NaSr2OsS6 (Fm-3m) and pressure: a step-by-step search for a wanted density

Here we search for the pressure that brings the density of NaSr2OsS6 (Fm-3m) to 4.13 g/cm³, to within 0.02 g/cm³. Each trial is a calculation with PBE in SIESTA. Only 0, 1.5, 3 and 6 GPa are available as settings for the runs, and any answer must be chosen from among them.

At 1.5 GPa, the starting point of the search, the result is 4.25 g/cm³. Because the current value is too high, we need to push it the other way. Here a basic physical fact helps: pressure raises the density. Following it, we choose 0 GPa and obtain 4.13 g/cm³. That result is close enough to the target, 4.13 g/cm³, and the search ends after two runs.